# Searching over biaxial strain in the (001) plane for a target maximum zone-centre phonon frequency without LO shift in C (diamond)

For C (diamond) I wanted the biaxial strain in the (001) plane at which the maximum zone-centre phonon frequency without LO shift reaches 1328.51 cm⁻¹, within 2.00 cm⁻¹. I searched for it with PBE calculations in the unnamed plane-wave code. The available settings are -1.5, -1, -0.5 and 0 %. No runs are possible between or beyond these values.

I began with a run at 0 % and got 1289.35 cm⁻¹.

The first run, made at the limit of the available settings, produced a value that was too low. All remaining candidates therefore lay on one side of it, and of these I took -0.5 %, which gave 1302.41 cm⁻¹.

The last two runs put the target at about -1.50 % on a straight line. At -1.5 %, the nearest available setting, I got 1327.84 cm⁻¹.

Since this lies within the tolerance, no further runs were needed. The search took three runs in total.